The aim is a maximum zone-centre phonon frequency without LO shift of 307 cm⁻¹ for Ge (diamond), within 2 cm⁻¹. The pressure required is searched for with PBEsol in GPAW. Calculations are available for 0, 2, 4 and 8 GPa only.

Starting at 0 GPa, a value of 289 cm⁻¹ is obtained. The first run was made at the extreme setting and gave a value that is too low, so only settings on one side remain. The next run, at 4 GPa, gives 308 cm⁻¹. The target of 307 cm⁻¹ is met within the tolerance, and the search is stopped.